# Searching crystals that contain silicon for a wanted density

The question was which of 10 crystals that contain silicon had a density of 4.6 g/cm³, within 0.3 g/cm³. We calculated the density one candidate at a time, with MACE-MPA-0 in MACE. For each candidate, the mean atomic mass was known in advance. The table gives it.

```
candidate           mean atomic mass (u)
CdCu2SiSe4 (I-4)                    72.9
Ta6SiGe (Pm-3)                     148.3
HfSiSe4 (I4_1/amd)                  87.1
SiGeS2O2 (C2)                       32.8
Ni3IrSi4 (Pm)                       60.1
TaWSi2Ge2 (Cm)                      94.4
MgCo6Si6 (P6/mmm)                   42.0
HfCo3Si4 (Pm)                       58.5
CoNiSi2Sb2 (R3m)                    69.6
Si4Sn (R3m)                         46.2
```

Earlier results for crystals that contain silicon showed a pattern. Those with a higher mean atomic mass mostly had a higher density. This guided the choice.

A first calculation on HfCo3Si4 gave a density of 7.8 g/cm³. The result was above the target. We chose SiGeS2O2, whose mean atomic mass was lower at 32.8 u. It gave 2.8 g/cm³. The linear estimate gave a mean atomic mass of about 42.1 u. MgCo6Si6, at 42.0 u, was the nearest candidate left. Its result was 5.8 g/cm³. The search ended without a match. The results so far and the search rule put the wanted mean atomic mass between 32.8 u and 42.0 u. No untried candidate lay in that range. The closest result was that of MgCo6Si6, at 5.8 g/cm³.